Task: among 12 crystals that contain germanium, find one with a band gap of 2.99 eV to within 0.10 eV. Candidates are calculated one after another with PBEsol in Quantum ESPRESSO 7.5. The crystal structures were relaxed beforehand with LDA. Known mean atomic mass values for the candidates:

| candidate | mean atomic mass (u) |
|---|---|
| Co2NiGe2 (P3m1) | 64.36 |
| Si2GeN4 (P2_1/m) | 26.40 |
| GeO2 (P6_222) | 34.88 |
| Mg2SiGeN4 (Pc) | 25.67 |
| SiGe7 (R3) | 67.06 |
| Co2NiGe6 (P-3m1) | 68.04 |
| Mo3Ge (Pm-3n) | 90.12 |
| Zr3GeO8 (Pmm2) | 39.52 |
| GeO2 (P3_121) | 34.88 |
| CoGe (P2_13) | 65.78 |
| Si3Ge3N8 (R3) | 29.59 |
| MgGeN2 (Pna2_1) | 31.24 |

Among crystals that contain germanium, a higher mean atomic mass mostly goes with a smaller band gap in earlier results. We use that to guide the choice.

1. SiGe7 goes first and gives 0.00 eV.
2. Too low, so we chose Si3Ge3N8, with a lower mean atomic mass of 29.59 u. It gives 3.16 eV.
3. Linear estimate: a mean atomic mass of about 31.61 u. The nearest remaining candidate is MgGeN2 at 31.24 u, which gives 2.95 eV.

This is the crystal we were looking for, found after three runs.